## Finding the biaxial strain in the (10-10) plane at which Mg2AsI (P3m1) reaches a target minimum direct gap

We sought the biaxial strain in the (10-10) plane at which the minimum direct gap of Mg2AsI (P3m1) reaches 2.327 eV, within 0.009 eV, using r2SCAN calculations in VASP 6.6.1. Structural relaxation had been carried out beforehand with PBEsol. Only the settings -2.25, -1.5, -0.75 and 0 % are accessible in the present set of runs.

Our initial setting of -2.25 % gives 2.408 eV. -1.5 % was tried next, because the first run, made at the end of the range of settings, gave a value that was too high and left candidates on one side only. It gave 2.383 eV. Linear estimation from the last two results places the target near +0.18 %, so we ran 0 %, which yields 2.306 eV. At -0.75 %, the setting closest to the linear estimate of -0.41 %, the result is 2.349 eV. The search ended without a match. Although the target of 2.327 eV falls between the results for -0.75 % and 0 %, which are adjacent settings, both lie outside the tolerance. Of the two, 0 % comes closest (2.306 eV). A straight line between them reaches the target at roughly -0.37 %.

Below, each run discussed in this section is listed in the sequence in which it was made.

```
strain (%),minimum direct gap (eV)
-2.25,2.408
-1.5,2.383
0,2.306
-0.75,2.349
```